This section seeks the biaxial strain in the (001) plane that brings the minimum optical phonon frequency of AgIO4 (I-42m) to 71.04 cm⁻¹, within 0.50 cm⁻¹. The calculations are done with PBE+D3(BJ) in VASP 6.6.1. Within this work, runs are possible at -1, -0.5, 0, +0.5 and +1 % and at no other settings.

At 0 %, the first run yields 74.13 cm⁻¹. One run does not reveal in which direction a lower value lies, so a second run is made at -0.5 %. The result is 71.23 cm⁻¹. The search is complete after two runs, since -0.5 % gives 71.23 cm⁻¹, which meets the target.